Determination of the biaxial strain in the (0001) plane required for a given mean nearest-neighbour distance of ScInO3 (P6_3/mmc)

This section determines, by calculation with MACE-MPA-0 in MACE, the biaxial strain in the (0001) plane that gives ScInO3 (P6_3/mmc) a mean nearest-neighbour distance of 2.1106 Å to within 0.0008 Å. At settings other than -0.75, 0, +0.75 and +1.5 %, no runs could be done.

The calculation at 0 % serves as a starting point and gives 2.0998 Å. It is known that stretching a crystal usually moves its atoms apart. With the current value too low, the search therefore moves to +0.75 %, where the result is 2.1053 Å.

By a linear estimate based on the last two runs, the target lies at about +1.47 %. The next run is therefore at +1.5 %, with the result 2.1108 Å. This lies within the tolerance, and the search ends after three runs.